For SnSeS (Imma), we search for the thickness of a film with (110) faces that yields an electron affinity of 4.70 eV within 0.03 eV, running PBEsol calculations in the unnamed code. Only the settings 5.3, 8, 10.6 and 13.3 Å enter the calculations, so the answer must come from among them.

At 8 Å, the first calculation yields 5.14 eV. This is too high, and a single run does not show which way to go, so a second run follows at 13.3 Å. It gives 5.40 eV.

Since the last step points in the wrong direction, the search switches to 5.3 Å on the other side. It gives 4.71 eV. This meets the target of 4.70 eV within the tolerance, so no further runs are needed.